We look for the strain along [001] under uniaxial stress at which Mn6ZnGeC2 (P4/mmm) has a maximum atomic spin moment of 1.90 μB. A deviation of up to 0.01 μB is accepted. Each run is an AM05 calculation with SIESTA 5.4.2. The geometries come from an earlier relaxation with LDA. Runs are only possible at 0, +0.5, +1 and +1.5 %.

Starting point: 0 %. This gives 1.75 μB. The opening run used one end of the settings. Its value is below what we want. Only the settings on one side can help now. With +0.5 %, the result is 1.80 μB. The last two runs suggest, by a straight line, a setting of about +1.50 %. The closest we can use is +1.5 %. It gives 1.92 μB. The target lies between the results at +0.5 % and +1.5 %. So the next run is at +1 %, between them. It gives 1.86 μB. The search ends without a match. The target, 1.90 μB, falls between the results for the neighbouring settings +1 % and +1.5 %. Both miss it by more than the tolerance. +1.5 % comes closest, at 1.92 μB. Interpolating linearly gives about +1.33 %.